Tuning the density of Fe2GeP (P-6m2) by pressure

At which pressure does the density of Fe2GeP (P-6m2) come to 7.548 g/cm³, within 0.020 g/cm³? I settle this with PBEsol calculations in GPAW. My calculations are restricted to the settings 0, 2.5, 5, 7.5 and 10 GPa, so I cannot evaluate any value in between.

At 0 GPa, the first calculation yields 7.198 g/cm³. So far the value is too low. It is known that pressure raises the density. I therefore choose 5 GPa as the next setting and obtain 7.375 g/cm³. A straight line through the last two runs reaches the target at about 9.9 GPa. The nearest available setting is 10 GPa, which gives 7.537 g/cm³. This is close enough to 7.548 g/cm³, so no further run is needed.